This page tracks a search: what strain along [0001] under uniaxial stress brings the density of MgPbSeS (R3m) to 6.414 g/cm³, to within 0.006 g/cm³? The calculations use LDA in CP2K. The workflow accepts only -2.4, -1.2, 0, +1.2 and +2.4 % as settings, so the answer has to come from this list.

The first run, at 0 %, gives 6.361 g/cm³. The current value is too low. Physics tells us that stretching a crystal usually lowers its density. On that basis we pick −1.2 % next and get 6.389 g/cm³. A straight line through the last two points meets the target at roughly −2.3 %. At −2.4 %, the nearest setting, we get 6.416 g/cm³. The result falls within the tolerance, and we stop after three runs.